At which biaxial strain in the (001) plane does the Fermi velocity of Rh (fcc) come to 6.164 ×10⁵ m/s, within 0.020 ×10⁵ m/s? We answer this with calculations using LDA (VWN) in FLEUR MaX-R8.1. We take the crystal structures as relaxed with PBEsol and do not relax them again. The setup permits runs at -1.5, -0.75, 0, +0.75 and +1.5 %. No intermediate or further settings enter the calculation.

We start at 0 % and obtain 6.254 ×10⁵ m/s.
This is too high, and one run does not show which way to go, so we make a second run at -1.5 %. It gives 6.353 ×10⁵ m/s.
From a linear estimate through the last two points, the target lies at about +1.36 %. At the nearest setting, +1.5 %, we find 6.047 ×10⁵ m/s.
The target lies between the results at 0 % and +1.5 %, so we run next at +0.75 %, between them. It gives 6.157 ×10⁵ m/s.
This is close enough to the target of 6.164 ×10⁵ m/s, and the protocol ends after four runs.